The goal is to find, among 12 crystals that contain silicon, one with a longitudinal speed of sound of 4.618 km/s to within 0.080 km/s. We compute the longitudinal speed of sound candidate by candidate, using CHGNet 0.3.0 in the chgnet package.

For every candidate, we already know the mean atomic mass, listed here:

\begin{tabular}{lrr}
\hline
candidate & structure & mean atomic mass (u) \\
\hline
SiO2 & P3\_221 & 20.03 \\
TiZn4SiO8 & F-43m & 33.25 \\
Si2Ge & P3m1 & 42.93 \\
MoSi2 & P6\_222 & 50.71 \\
NbSi2 & P6\_222 & 49.69 \\
SiSn & zinc blende & 73.40 \\
CsRbSiF6 & F-43m & 40.05 \\
ZrWSi2O8 & Pm & 38.27 \\
TiZn2Ni2SiO8 & Imm2 & 32.29 \\
ZnSiP2 & I-42d & 38.85 \\
PtSi2 & Pnnm & 83.75 \\
FeSi & P2\_13 & 41.97 \\
\hline
\end{tabular}

Because earlier results for crystals that contain silicon show a higher mean atomic mass mostly paired with a lower longitudinal speed of sound, the mean atomic mass guides which candidate to try. First up is SiO2, at 6.283 km/s. The value is too high. A crystal with a higher mean atomic mass is taken next, Si2Ge (42.93 u), and gives 4.807 km/s. A linear estimate from the last two results suggests a mean atomic mass of roughly 45.86 u. The nearest remaining candidate is NbSi2, with 49.69 u, and it gives 6.260 km/s. Here the rule of thumb fails, since NbSi2 ends up further from the target, so something besides the mean atomic mass plays a part. With the result too high, SiSn came next because of its higher mean atomic mass (73.40 u). It gave 4.641 km/s. So the search ends at SiSn, with 4.641 km/s, after four runs.